For MgCdS2 (P3m1), the task is to find the share of S replaced by Se at which the band gap comes to 3.56 eV, give or take 0.04 eV. The runs were done with PBE0@PBE in GPAW. The crystal structures themselves had been relaxed beforehand with a different method, PBE. Since the calculations can only be done at 0, 16.7, 66.7, 83.3 and 100 %, the question really comes down to which of these settings gets closest.

At 83.3 %, the starting point, the result is 2.84 eV. Since the result falls short and one run says nothing about the direction, the next step is simply a test at 100 %. That gives 2.79 eV. This took the result further from the target. The next run is therefore on the other side, at 66.7 %, giving 3.03 eV. The direction was right and the step too small, so the next run goes further, to 16.7 %, with the result 3.34 eV. Still not there, although the change went the right way. The next setting is 0 %, further on, and it gives 3.55 eV. That is close enough to 3.56 eV, so no further runs were needed.